Which of the crystals of two elements has the wanted density?

I searched 16 crystals of two elements for one with a density of 4.2 g/cm³, allowing 0.2 g/cm³ either way. The density of each candidate came from a separate revPBE+D3(BJ) calculation in CP2K.

What we did know from the start is the mean atomic mass of each crystal:

| candidate | structure | mean atomic mass (u) |
|---|---|---|
| CdSe | wurtzite | 95.69 |
| ZnO | zinc blende | 40.69 |
| SiO2 | rutile | 20.03 |
| SrTe | rock salt | 107.61 |
| ZnSe | P4/nmm | 72.18 |
| PbO | Pbcm | 111.60 |
| In2Se3 | Imm2 | 93.31 |
| As2Te3 | C2/m | 106.53 |
| GaS | P6_3/mmc | 50.89 |
| CaS | rock salt | 36.07 |
| Ga2O3 | R-3c | 37.49 |
| K3Bi | Fm-3m | 81.57 |
| LiBr | rock salt | 43.42 |
| AlN | zinc blende | 20.49 |
| LiCl | rock salt | 21.20 |
| ZnF2 | fluorite | 34.46 |

Among crystals of two elements, a higher mean atomic mass has mostly gone with a higher density in earlier results. I used that to guide the choice. I started with CdSe, which gives 5.6 g/cm³. This is more than the target, which points toward a lower mean atomic mass. ZnSe, with 72.18 u, gives 5.9 g/cm³. The result for ZnSe moved away from the target, against the rule of thumb, so the mean atomic mass is not all that counts. The search goes on. To bring the value down I take Ga2O3, whose mean atomic mass of 37.49 u is lower. It yields 6.2 g/cm³. The rule of thumb did not hold for Ga2O3, whose value moved away from the target. The mean atomic mass is only part of the picture, and the search goes on. To bring the value down, we move to a lower mean atomic mass and take SiO2, at 20.03 u. The calculation gives 4.3 g/cm³. This crystal is the answer, since its result is within the tolerance of the target.